Of 10 crystals of space group I4mm, one is sought whose effective electron mass comes to 0.16 mₑ, within 0.02 mₑ. Each candidate is calculated in turn with PBE in Quantum ESPRESSO 7.5. Each candidate's minimum direct gap, as found in earlier calculations, appears in the table below.

| candidate | minimum direct gap (eV) |
|---|---|
| CaYGaO4 | 4.27 |
| Sr2CaTi2O7 | 2.20 |
| Sr2CaZr2O7 | 3.43 |
| ZnSn2PbO4 | 1.71 |
| Sr2CaHf2O7 | 3.99 |
| BaSrTi2O6 | 1.86 |
| YScGaN3 | 0.60 |
| ScBiSO2 | 2.21 |
| YScAlN3 | 0.60 |
| ScBiSeO2 | 1.89 |

Among crystals of space group I4mm, a larger minimum direct gap has mostly gone with a larger effective electron mass in earlier results, and the search uses this as a guide. The first candidate is Sr2CaZr2O7, with an effective electron mass of 0.54 mₑ. The value is too high. With a smaller minimum direct gap of 0.60 eV, YScGaN3 is next and gives 0.17 mₑ. This crystal meets the target of 0.16 mₑ within the tolerance and is the one that was looked for.